### Searching crystals that contain cadmium for a chosen Young's modulus

Among 10 crystals that contain cadmium, we look for one with a Young's modulus of 92.9 GPa, within 3.0 GPa. We calculate candidates one by one with SevenNet-0 in SevenNet 0.13.0. We already know the formation energy of each candidate from previous calculations. The values are as follows.

| candidate | formation energy (eV/atom) |
|---|---|
| Cd6TeSe5 (P3m1) | -0.600 |
| MgZnCd2S4 (R3m) | -0.858 |
| Mg3Zn2CdSe3S3 (P31m) | -1.033 |
| HfCd2SnO6 (R3) | -2.009 |
| TaCdSe2 (P-6m2) | -0.626 |
| Cd2SiGeO6 (R3) | -1.730 |
| MgCd3SiSnO8 (R3m) | -1.719 |
| ScInCdO4 (R3m) | -2.102 |
| Cd5S4O (I-4m2) | -0.685 |
| Zn2CdCuO4 (Pm) | -1.057 |

The choice follows a trend seen in earlier results for crystals that contain cadmium. Those with a higher formation energy mostly have a lower Young's modulus. For Cd5S4O, our first candidate, the Young's modulus is 41.7 GPa. The result falls short, so we pick Mg3Zn2CdSe3S3, whose formation energy is lower at -1.033 eV/atom. We obtain 50.7 GPa. Since the value lies below the target, we move to a lower formation energy and take MgCd3SiSnO8, at -1.719 eV/atom. It yields 93.8 GPa. This is the crystal we are looking for, so the search stops here.